This section looks for a crystal among 16 crystals that contain tin whose bulk modulus is 176 GPa, within 5 GPa. Candidates are calculated one after another with rigid-ion Morse in LAMMPS. From earlier calculations, the candidates have the following values of the volume per atom.

| candidate | structure | volume per atom (Å³) |
|---|---|---|
| SnO2 | Pbcn | 11.849 |
| ZrTi2SnO8 | I-4 | 11.077 |
| Ba2CaSn3O9 | Cmmm | 13.672 |
| ZrSnO4 | P2_1/c | 11.372 |
| Zn2SiSnO6 | P2_1/c | 9.698 |
| Mg4ZrSnO8 | F-43m | 11.938 |
| SrCaSn2O6 | Fm-3m | 13.208 |
| ZrSiGeSnO8 | I-4m2 | 11.351 |
| Zn4SiSnO8 | I-4 | 12.378 |
| Ba2Sn3O8 | C2/m | 16.351 |
| SiGe2SnO8 | P2 | 9.823 |
| BaSrZrSnO6 | P4/mmm | 14.188 |
| Ba4TiSnO8 | C2/m | 15.827 |
| Ba3SrZr2Sn2O12 | I4mm | 14.310 |
| Mg2SnO4 | Imma | 11.631 |
| Sr2TiSnO6 | P4/mmm | 12.752 |

For crystals that contain tin, earlier results suggest that the bulk modulus is mostly lower where the volume per atom is larger. Candidates are chosen with this in mind.

1. Starting with SiGe2SnO8, the calculation gives 203 GPa.
2. That is too high, so a crystal with a larger volume per atom comes next: ZrTi2SnO8, with 11.077 Å³. It gives 173 GPa.

That makes it the crystal sought, and the search stops after two runs.